This search looks for a crystal with a change in volume per atom of -1.13 %, within 0.10 %, among 12 point defects in crystals that contain selenium. Each candidate in turn gets an r2SCAN+D4 calculation in the unnamed code. For each candidate, earlier calculations supply the distance to the site's neighbours, shown in the table that follows.

```
candidate    crystal structure                                                               defect  mean distance to neighbours (Å)
BiSeO                   I4/mmm                                            S-doped, cell of 30 atoms                           2.2211
MgZn4Te2Se3                 Cm                                                             11.1% As                           2.3932
CdSe                 rock salt                                           Mg-doped, cell of 54 atoms                           2.7809
Ga3InSeS3                 P3m1                                            P-doped, cell of 32 atoms                           2.2980
ZnCu2SiSe4              Pmn2_1                                                               25% Cd                           2.6298
Sb2TeSe                   P3m1                                            S-doped, cell of 48 atoms                           2.7071
Bi2SeO2                 I4/mmm                                                               10% In                           2.2601
TeSe                        P2                                                             8.33% Sb                           2.6708
Cd2TeSe                    R3m  I-doped, −1.2% biaxial strain in the (0001) plane, cell of 28 atoms                           3.0314
In2SeS2                 I4_1md                                           Po-doped, cell of 40 atoms                           2.8777
MgSe                  wurtzite                                           Na-doped, cell of 36 atoms                           2.7845
ZnInAsSe                   R3m                                           Ga-doped, cell of 28 atoms                           2.6102
```

Among point defects in crystals that contain selenium, a larger distance to the site's neighbours mostly goes with a larger change in volume per atom, according to earlier results. The search uses this to choose among the candidates.

First, we calculate Na-doped MgSe and obtain 1.35 %. Since the value is too high, the next choice is P-doped Ga3InSeS3, with a smaller distance to the site's neighbours of 2.2980 Å. The calculation returns -0.99 %. The last two results suggest, by a linear estimate, a distance to the site's neighbours of about 2.2689 Å, so the next candidate is Bi2SeO2 with 10% In (2.2601 Å). Its result is -1.18 %. The search therefore ends with this crystal as the one sought.